# Tuning the volume per atom of YAs (rock salt) by biaxial strain in the (001) plane

For YAs (rock salt), the aim is a volume per atom of 24.697 Å³ within 0.090 Å³, reached by varying the biaxial strain in the (001) plane. The runs use r2SCAN in the unnamed code. Runs can be carried out at -4.5, -3, -1.5 and 0 %, and at no other setting.

Starting at −3 %, the calculation returns 23.454 Å³. The value obtained so far is too low. Since stretching a crystal usually gives it more volume, the next run uses −1.5 %, which gives 24.076 Å³. The last two runs, joined by a straight line, point to roughly 0.0 %. At 0 %, the closest setting that can be used, the result is 24.702 Å³. The result therefore matches the target of 24.697 Å³ within the tolerance, and no further runs are needed.